# Crystals that contain scandium: selection by volume per atom

The aim is to find, among 13 crystals that contain scandium, one with a volume per atom of 30.0 Å³ within 1.0 Å³. Candidates are calculated one at a time with PBE in VASP. Each candidate's mean atomic mass is known beforehand and given in the table.

```
candidate,structure,mean atomic mass (u)
CaScB2,P4/mmm,27
PrScO,R3m,67
BaSc4,Pm-3m,63
Sc2GeTe2,I4/mmm,84
Sc6WS,Pm-3m,61
SrScH6,Pm,17
ScSn3Se,Pm-3m,96
Sc2I,cubic Laves,72
ScC2,P6_3/mmc,23
ScAl3,Fm-3m,31
ScB2P3,Cmc2_1,27
ScHfS3,P4mm,64
ScB2Sb3,Immm,72
```

Earlier results for crystals that contain scandium show that those with a higher mean atomic mass mostly have a larger volume per atom. This guides the choice of candidates.

For the first candidate, ScB2P3, the volume per atom is found to be 14.9 Å³. Since the result is too low, Sc2I is chosen next for its higher mean atomic mass of 72 u. The result is 28.7 Å³. The result falls short of the target, so the search turns to a higher mean atomic mass. With Sc2GeTe2, whose mean atomic mass is 84 u, the value is 30.6 Å³. With the target at 30.0 Å³, this result is close enough, and the search concludes with this crystal.